**Search among crystals that contain barium for a target bulk modulus**

Which of 15 crystals that contain barium has a bulk modulus of 117.0 GPa, within 6.0 GPa? The search answers this by calculating one candidate at a time with HSE06 in the unnamed code.

For each candidate, the formation energy is already known from previous calculations. The table collects these values.

```
candidate    structure  formation energy (eV/atom)
Ba4CaO5           I4/m                     -2.5894
BaMgGa3          I-4m2                     -0.4295
KBaTa2O6         Fm-3m                     -2.8650
BaAl2AuGe         I4mm                     -0.5844
BaSrCa2Sb2O       Imm2                     -1.7121
BaMgSi3          I-4m2                     -0.1370
BaAuSi2Ge         I4mm                     -0.3711
Ba2AlRuO6        Fm-3m                     -2.3281
BaSr2CaSb2O       I4mm                     -1.6893
BaSr3Sb2O         I4mm                     -1.7248
BaIn2AuGe         I4mm                     -0.5536
Ba2AgSbO6         I4/m                     -1.6708
BaSrAgSbO6         I-4                     -1.6704
Ba2ZrPdO6        Fm-3m                     -2.4280
BaCaAlRuO6       F-43m                     -2.3285
```

The choice of candidates is guided by earlier results. For crystals that contain barium, those with a higher formation energy mostly have a lower bulk modulus. A first calculation for BaIn2AuGe yields a bulk modulus of 53.1 GPa. This result is too low. A crystal with a lower formation energy is therefore next. This is BaSrAgSbO6, with a formation energy of -1.6704 eV/atom. It gives 117.8 GPa. The tolerance is met. The search ends after two runs.